**Finding the pressure that gives KScPb2O6 (Amm2) a desired density**

Using VASP 6.6.1 with PBEsol, we looked for the pressure at which KScPb2O6 (Amm2) attains a density of 6.744 g/cm³, accepting results within 0.040 g/cm³. Runs are available at 0, 4, 8 and 12 GPa and at no other settings.

At 0 GPa, the starting point, the result is 6.468 g/cm³. The value so far is too low. Since pressure raises the density, the next run moved to 8 GPa, which gave 6.975 g/cm³.

A straight line through the last two runs reaches the target at about 4.4 GPa. The nearest available setting is 4 GPa, which gives 6.744 g/cm³. The result falls within the tolerance, so this setting is the one we keep.

We list the complete sequence of runs below, from first to last.

| pressure (GPa) | density (g/cm³) |
|---|---|
| 0 | 6.468 |
| 8 | 6.975 |
| 4 | 6.744 |